For KLaSn2O6 (P4/mmm), the task is to tune the biaxial strain in the (001) plane until the minimum direct gap is 1.61 eV, within 0.01 eV. Each setting is calculated with PBE in VASP 6.6.1. We can run the calculation at 0, +0.5, +1 and +1.5 %, but not at settings between these values.

The first run, at 0 %, gives 1.67 eV. The first run already used the setting at the end of the range, and its value came out too high. Only settings on one side remain, so the next run used +1 %, which gave 1.54 eV.

A linear estimate from the two most recent runs gives about +0.46 %. The nearest available setting is +0.5 %, which yields 1.61 eV. That result falls inside the tolerance, and the search ends after three runs.